### Selection by density among crystals of three elements

This entry records a search among 13 crystals of three elements for one with a density of 3.54 g/cm³, to within 0.20 g/cm³. Candidates are calculated one after another using r2SCAN in GPAW 26.7.0.

The candidates and their known values of the mean atomic mass are listed below.

| candidate | mean atomic mass (u) |
|---|---|
| ZrCoP (half-Heusler) | 60.4 |
| KIF4 (I4/mcm) | 40.3 |
| KLiTe2 (P6_3/mmc) | 75.3 |
| Ge4SnC (P2_1) | 70.2 |
| K6ZnS4 (P6_3mc) | 38.9 |
| RbCdF3 (cubic perovskite) | 51.0 |
| NaAgSe (P4/nmm) | 69.9 |
| Cd2TeS (Cm) | 96.1 |
| Zr2SnC (P6_3/mmc) | 78.3 |
| Zn3HgSe4 (P-4m2) | 89.1 |
| NbCrGe (P3m1) | 72.5 |
| Ge4Se3S (P4/mmm) | 69.9 |
| Cd3SeO2 (P-3m1) | 74.7 |

In earlier work on crystals of three elements, crystals with a higher mean atomic mass have mostly shown a higher density. The next candidate is chosen with this in mind.

The search began with Cd2TeS. Its density came out as 5.36 g/cm³. As the value is too high, the search moved to a lower mean atomic mass, choosing Zr2SnC (78.3 u). The calculation gave 7.21 g/cm³. The rule of thumb did not hold for Zr2SnC, whose result lies further from the target. The mean atomic mass alone is not decisive, so the search proceeds. As the value is too high, the search moved to a lower mean atomic mass, choosing K6ZnS4 (38.9 u). The calculation gave 2.27 g/cm³. The straight line through the two latest results met the target at a mean atomic mass of about 49.0 u, and RbCdF3, at 51.0 u, was the nearest candidate left. It gave 4.91 g/cm³. Drawing a straight line through the previous two results pointed to a mean atomic mass of about 44.7 u. Among those left, KIF4 (40.3 u) was closest. Its result was 3.50 g/cm³. KIF4 gives 3.50 g/cm³, which satisfies the target of 3.54 g/cm³. This concludes the search, which required five runs.